Which of 10 crystals that contain lead has a minimum direct gap of 0.771 eV, within 0.070 eV? The minimum direct gap is calculated with LDA in CP2K, one candidate at a time.

Candidates and their mean nearest-neighbour distance, known from earlier calculations:

\begin{tabular}{lrr}
\hline
candidate & structure & mean nearest-neighbour distance (Å) \\
\hline
Si5PbC6 & P3m1 & 1.88 \\
ZrGePb2N4 & Cm & 1.98 \\
Cd4Pb2Se3S3 & P3m1 & 2.59 \\
Zr2TiPb3O9 & Cmmm & 2.09 \\
Hg3Pb2S5 & I-4m2 & 2.60 \\
ZnPbTe2 & P6\_3mc & 2.71 \\
Ge2Pb3Te5 & R-3m & 3.05 \\
PbTiO3 & Amm2 & 1.96 \\
SnPbSeC & P3m1 & 2.40 \\
Cd4PbTe4Se & R3m & 2.76 \\
\hline
\end{tabular}

Guide for crystals that contain lead, from earlier results: a larger mean nearest-neighbour distance mostly comes with a smaller minimum direct gap.

First: Zr2TiPb3O9, with a minimum direct gap of 2.390 eV.

Too high, so next is Cd4PbTe4Se, with its larger mean nearest-neighbour distance (2.76 Å). It comes out at 0.523 eV.

Joining the last two results by a straight line points to a mean nearest-neighbour distance of about 2.67 Å. Among the rest, ZnPbTe2, at 2.71 Å, is closest. Its result is 0.794 eV.

With this result the search is complete: this crystal meets 0.771 eV.